# Search over pressure for a chosen lattice parameter a of AlIn2AsP2 (P3m1)

The aim was to find the pressure at which the lattice parameter a of AlIn2AsP2 (P3m1) reached 4.0354 Å, within 0.0060 Å. This was determined by calculations with PET-OMat-S in UPET. Only the settings 0, 1.5, 3 and 6 GPa were open to calculation.

Starting at 0 GPa, the calculation returned 4.1520 Å. The value so far was too high. Since pressure usually shortens the lattice parameters, the next run used 3 GPa, which gave 4.0886 Å.

A straight line through the last two runs reached the target at about 5.5 GPa. The nearest available setting, 6 GPa, gave 4.0362 Å. This lay within the tolerance, and no further settings were tried.

All runs were recorded in the table below, in the order in which they were carried out.

| pressure (GPa) | a (Å) |
|---|---|
| 0 | 4.1520 |
| 3 | 4.0886 |
| 6 | 4.0362 |